My goal was a Fermi velocity of 3.15 ×10⁵ m/s for CoAg (R-3m), within 0.01 ×10⁵ m/s, by adjusting the biaxial strain in the (0001) plane. I did the calculations in VASP at the PBEsol level. Any run I do has to be at one of -0.8, 0, +0.8 and +1.6 %, as no other settings are possible.

At 0 %, the first result was 3.18 ×10⁵ m/s. Since the value was too high and one run says nothing about the direction, I checked −0.8 % too and found 3.22 ×10⁵ m/s. The last two runs, joined by a straight line, point to about +0.60 %. I went with +0.8 %, the closest I could do, which gave 3.15 ×10⁵ m/s. Close enough to the target, so I stopped here.